The question now is which of 12 films that contain gallium has an ionisation energy of 5.132 eV, to within 0.090 eV. I calculate the ionisation energy with vdW-DF in SIESTA, one candidate at a time. Before these calculations, the structures had been relaxed with another method, namely PBEsol. I start from the band gap of the candidates, which is known from earlier calculations:

| candidate | crystal structure | film | band gap (eV) |
|---|---|---|---|
| GaAlP2(11-20) | – | 8 Å, P at the surface | 1.447 |
| GaIn2As3(100) | I-4m2 | 8.4 Å | 0.987 |
| MgAlGaO4(11-20) | R3m | 7.9 Å | 2.583 |
| InGaZnO4(11-20) | R3m | 6.6 Å | 1.755 |
| ScAlGaN3(110) | I4mm | 4.3 Å | 1.371 |
| GaAlN2(11-20) | P3m1 | 7.9 Å | 2.271 |
| AlGaAsP(11-20) | – | 8 Å, As at the surface | 1.224 |
| AlGaSe3(010) | Cm | 3.8 Å | 1.006 |
| AlGaSbP(11-20) | – | 8 Å, Sb at the surface | 0.259 |
| AlGaO3(11-20) | R3c | 7.3 Å | 2.319 |
| Al3GaS6(010) | Cm | 3.6 Å | 1.677 |
| AlGaPN(11-20) | – | 8 Å, N at the surface | 0.218 |

Among films that contain gallium, a larger band gap has mostly gone with a higher ionisation energy in earlier results, so I let that steer the search. The first candidate is InGaZnO4(11-20). It gives 6.471 eV. That is too high, so I turn to a crystal with a smaller band gap: AlGaSbP(11-20), at 0.259 eV. It gives 4.135 eV. From a linear estimate based on the last two results, the target should lie near a band gap of 0.897 eV. The closest remaining candidate is GaIn2As3(100) (0.987 eV). It gives 4.864 eV. Drawing a straight line through the two latest points, I expect the target at a band gap of about 1.255 eV. I take AlGaAsP(11-20), at 1.224 eV, the nearest one left, and obtain 5.276 eV. A linear estimate from the last two runs gives a band gap of about 1.141 eV. The closest candidate still available is AlGaSe3(010), at 1.006 eV, and it comes out at 5.016 eV. Let me sum up where the search stands after five runs. Judging by the results and the rule I followed, the band gap I need lies between 1.006 eV and 1.224 eV. No candidate left untried has a band gap in that window. The best I found was 5.016 eV, for AlGaSe3(010).